Search for the biaxial strain in the (001) plane that gives Ga4As3P (I-42m) a target density

At which biaxial strain in the (001) plane does Ga4As3P (I-42m) have a density of 4.90 g/cm³? A deviation of up to 0.01 g/cm³ is accepted. The search uses PET-OMat-S calculations run in UPET 0.3.1. The set of accessible settings is limited to -4.5, -3, -1.5 and 0 %.

The first setting is 0 %. It yields 4.82 g/cm³. The current value is too low. It is known that stretching a crystal usually lowers its density. The next setting is chosen on that basis. The run uses -3 %. It gives 4.99 g/cm³. A linear estimate from the last two runs gives about -1.4 %. The closest setting available is -1.5 %. The run there gives 4.90 g/cm³. This lies within the tolerance. The search ends after three runs.